### Finding the thickness of a film with (100) faces at which WO2 (rutile) attains a chosen density of states near the Fermi level

I sought the thickness of a film with (100) faces at which the density of states near the Fermi level of WO2 (rutile) reaches 0.41 states/eV per atom within 0.01 states/eV per atom, using PBE calculations in Quantum ESPRESSO. Calculations can be carried out only at the following settings: 5, 7.5, 10 and 12.5 Å.

The first run, at 10 Å, gave 0.35 states/eV per atom.

With the result below the target and no direction yet known, I tried 5 Å next, which gave 0.55 states/eV per atom.

With the target enclosed by the runs at 5 Å and 10 Å, the next calculation used 7.5 Å and yielded 0.41 states/eV per atom.

This meets the target: at 7.5 Å the value is 0.41 states/eV per atom, reached after three runs.